### The strain along [001] under uniaxial stress required for a chosen transverse strain in Sc4AlInN6 (C2/m)

Question: at which strain along [001] under uniaxial stress does the transverse strain of Sc4AlInN6 (C2/m) reach 0.429 %, within 0.040 %? We answer it with calculations using PBE in VASP. The available settings are -2, -1, +1 and +2 %. There are no runs at any other setting.

The first run is at +2 % and gives -0.408 %. Current value: too low. The physics says that a crystal that is stretched in one direction usually shrinks across it, so the next setting is -1 %, and it yields 0.220 %. Draw a straight line through the last two points: it hits the target near -2.0 %. We take -2 %, the closest setting, and get 0.450 %. That meets the target of 0.429 % within the tolerance, which ends the search.